## Matching a target lattice parameter a within crystals of space group I-42m that contain oxygen

I search 11 crystals of space group I-42m that contain oxygen for a lattice parameter a of 5.153 Å, within 0.030 Å, calculating each candidate in turn with LDA in CP2K 2026.2. I start from the known mean atomic mass of the candidates, listed here.

| candidate | mean atomic mass (u) |
|---|---|
| LaYSc2O6 | 41.37 |
| KAg2AsO4 | 49.22 |
| Cs3VO4 | 64.21 |
| KLaTi2O6 | 36.97 |
| ZrSn3O8 | 47.95 |
| Ti2InAgO6 | 41.44 |
| LaSn2O6 | 52.48 |
| TiAl2PbO6 | 40.50 |
| RbLaSn2O6 | 55.78 |
| Al2SnPbO6 | 47.59 |
| Zr3GeO8 | 39.52 |

For crystals of space group I-42m that contain oxygen, earlier results link a higher mean atomic mass to a larger lattice parameter a in most cases. I pick candidates with this in mind.

The search begins with Al2SnPbO6. Its lattice parameter a is 5.276 Å. Above the target. A crystal with a lower mean atomic mass comes next, LaYSc2O6 with 41.37 u, giving 5.535 Å. The rule of thumb fails for LaYSc2O6: its result is further from the target. So the mean atomic mass does not settle it, and I keep searching. Since the result lies above the target, the next candidate should have a lower mean atomic mass. The choice is Zr3GeO8 (39.52 u), giving 4.957 Å. The straight line through the last two results crosses the target at a mean atomic mass near 40.15 u. The nearest candidate still open is TiAl2PbO6, with 40.50 u, and its result is 5.158 Å. That matches the target of 5.153 Å within the tolerance, and I stop after four runs.